Which strain along [0001] under uniaxial stress brings the volume per atom of MgO (P6_3/mmc) to 11.418 Å³? We accept results within 0.006 Å³. Each run is done with VASP at the PBE level. Runs can be done at 0, +0.75, +1.5 and +2.25 % and nowhere else. Any answer has to come from one of these settings.

The first run, at 0 %, gives 11.329 Å³.

The last result is too low. The relevant physics is that stretching a crystal usually gives it more volume. +0.75 % lies on the side this suggests. Its result is 11.371 Å³.

Drawing a straight line through the last two results gives about +1.59 %. The next run is at +1.5 %, the nearest option. The result is 11.414 Å³.

This matches 11.418 Å³ within the tolerance. No further runs are needed.

This table gathers all runs described so far. Each row is one run, in order.

| strain (%) | volume per atom (Å³) |
|---|---|
| 0 | 11.329 |
| 0.75 | 11.371 |
| 1.5 | 11.414 |